This search looks for the biaxial strain in the (0001) plane that gives MgZnO2 (R3m) an electronic permittivity of 3.881, to within 0.006. Each run is a PBEsol calculation in the unnamed plane-wave code. Calculations are available only at -1.2, 0, +1.2 and +2.4 %.

The search starts at 0 %. This gives 3.908. This is too high. One run does not show which way to go. A second run is made at +1.2 %. It gives 3.949.

A linear estimate from the last two runs puts the target near −0.8 %. The closest setting is −1.2 %, which gives 3.878. The value is within the tolerance of the target, so the search stopped.